**The pressure at which KLiNb2O6 (R32) attains a chosen band gap**

The aim here is to find the pressure at which KLiNb2O6 (R32) has a band gap of 2.09 eV to within 0.01 eV. We address this with PBEsol in VASP. Runs are available at 0, 3, 6 and 12 GPa and at no other settings.

Our first calculation was done at 0 GPa. It yields 1.92 eV. Because the first run was already at a limit of the range and came out too low, the remaining choices all fall on one side. 6 GPa was next in line and produced 2.03 eV. A straight line through the last two runs reaches the target at about 9.3 GPa. The nearest available setting is 12 GPa, which gives 2.09 eV. This is within the tolerance of the target value, so the search ends here after three runs.